To identify which of 12 crystals that contain molybdenum has a formation energy of -0.30 eV/atom, within 0.03 eV/atom, candidates are calculated singly with PBEsol in the unnamed plane-wave code.

The mean atomic mass of each candidate is already known and is listed below.

```json
[
  {"candidate": "WMo3N4", "structure": "P-3m1", "mean atomic mass (u)": 65.96},
  {"candidate": "AgMo", "structure": "R-3m", "mean atomic mass (u)": 101.91},
  {"candidate": "TiMo3", "structure": "Pm-3n", "mean atomic mass (u)": 83.93},
  {"candidate": "TaMo2N3", "structure": "P-62m", "mean atomic mass (u)": 69.15},
  {"candidate": "HfMo2Si2N5", "structure": "R3m", "mean atomic mass (u)": 49.66},
  {"candidate": "TiNbMo2", "structure": "P2/m", "mean atomic mass (u)": 83.17},
  {"candidate": "TiTaAlMo", "structure": "P4mm", "mean atomic mass (u)": 87.94},
  {"candidate": "HfMoAs4", "structure": "Cm", "mean atomic mass (u)": 95.69},
  {"candidate": "TiMoN2", "structure": "C2", "mean atomic mass (u)": 42.96},
  {"candidate": "TiMoSi", "structure": "Fmmm", "mean atomic mass (u)": 57.30},
  {"candidate": "TaMo2C2N", "structure": "P-3m1", "mean atomic mass (u)": 68.48},
  {"candidate": "TaWMo2N2", "structure": "P4mm", "mean atomic mass (u)": 97.45}
]
```

Earlier results for crystals that contain molybdenum show that a higher mean atomic mass mostly comes with a higher formation energy. This trend guides the choice of candidates.

First, TiNbMo2 is calculated. Its formation energy is -0.08 eV/atom. With the result too high, the search turns to a lower mean atomic mass. TaMo2C2N, with 68.48 u, gives -0.30 eV/atom. The result agrees with the target of -0.30 eV/atom within the tolerance. The search ends with this crystal.